This page records a search for the biaxial strain in the (111) plane that gives ZnS (zinc blende) a strain normal to the plane of -1.072 %, within 0.200 %. All runs were made with Stillinger-Weber in LAMMPS 22 Jul 2025. Runs can be performed at the following settings only: -2, -1, +1 and +2 %.

A first run at -2 % gives 2.494 %. It is known that a crystal that is stretched in a plane usually gets thinner across it. With the current value too high, the search was therefore moved to +1 %, which gave -1.104 %. The target of -1.072 % is reached within the tolerance. No further settings were tried.